Going through crystals of space group P3m1 for one with the wanted minimum direct gap

We want a crystal with a minimum direct gap of 1.10 eV, within 0.10 eV, from a list of 15 crystals of space group P3m1. Method: GLLB-SC, program: GPAW, one candidate per run. All geometries had been relaxed with PBE before this step. Here is the mean atomic mass for every candidate, known before the search:

| candidate | mean atomic mass (u) |
|---|---|
| MgZnHgTe3 | 112.2 |
| Na3Li3Bi2 | 63.5 |
| Cd3Te2Se | 111.9 |
| CdPbS2 | 95.9 |
| Mg3ZnO4 | 25.3 |
| Be3HgS4 | 44.5 |
| Zn2Hg3PbS6 | 94.3 |
| Al2InN3 | 35.1 |
| MgGeSe2 | 63.7 |
| Al2GaSb3 | 81.5 |
| YAl5N6 | 25.7 |
| MgZnSeS | 50.2 |
| MgHg2SeS2 | 94.8 |
| Al3SbAs2 | 58.8 |
| CdPbSeS | 107.7 |

Earlier work on crystals of space group P3m1 suggests a rule of thumb: where the mean atomic mass is higher, the minimum direct gap is mostly smaller. We follow it here.

1. Starting with MgHg2SeS2: 0.83 eV.
2. Below target. Next is Zn2Hg3PbS6, with a lower mean atomic mass (94.3 u). Result: 1.10 eV.

So this crystal is the one the search was after. Done after two runs.